Which of 13 films that contain oxygen has an ionisation energy of 7.89 eV, within 0.10 eV? To answer this, candidates are calculated one after another with r2SCAN+rVV10 in the unnamed plane-wave code.

Values of mean nearest-neighbour distance from earlier calculations are collected for all candidates in the following table.

```
candidate	crystal structure	film	mean nearest-neighbour distance (Å)
MoPbO4(001)	I4_1/a	9.0 Å	1.90
MgZnO2(11-20)	R3m	4.8 Å	1.89
InGaZnO4(11-20)	R3m	8.4 Å	1.94
ScInO3(0001)	R-3	14.2 Å	2.06
Na2GaCoO4(010)	C2/m	4.4 Å	1.96
ZrGe2O6(11-20)	P-31m	9.8 Å	1.87
Bi2SO2(100)	Pnnm	7.6 Å	2.27
AlInO3(10-10)	P6_3/mmc	5.6 Å	1.89
HfTiO4(100)	C2/m	15.4 Å	1.94
Ca2SnO4(100)	Pbam	8.6 Å	2.12
TiO2(110)	rutile	6.4 Å	1.85
KLaTi2O6(100)	I-42m	10.9 Å	1.99
Mg2ZnHgO4(010)	Amm2	12.0 Å	1.96
```

The choice was guided by earlier results for films that contain oxygen, among which those with a larger mean nearest-neighbour distance mostly have a lower ionisation energy.

1. The first calculation, for MoPbO4(001), gives 7.09 eV.
2. This is too low, so a crystal with a smaller mean nearest-neighbour distance is next: TiO2(110), whose mean nearest-neighbour distance is 1.85 Å. It gives 7.84 eV.

The search stopped here, since this crystal gives the required value within the tolerance.